# The volume per atom of Ba2HfTiO6 (P4/mmm) as a function of strain along [110] under uniaxial stress

We ask at which strain along [110] under uniaxial stress the volume per atom of Ba2HfTiO6 (P4/mmm) reaches 13.527 Å³, within 0.008 Å³, and answer with PBEsol calculations in VASP. Runs are available at -2.4, -1.6, -0.8 and 0 % and at no other setting.

The first run, at -1.6 %, gives 13.418 Å³. With the value too low, the study turns to the side that the physics favours, because stretching a crystal usually gives it more volume. It runs 0 % and obtains 13.530 Å³. That meets the target of 13.527 Å³ within the tolerance, and the search stops after two runs. Interpolating between the runs, we expect exactly 13.527 Å³ at about -0.043 %.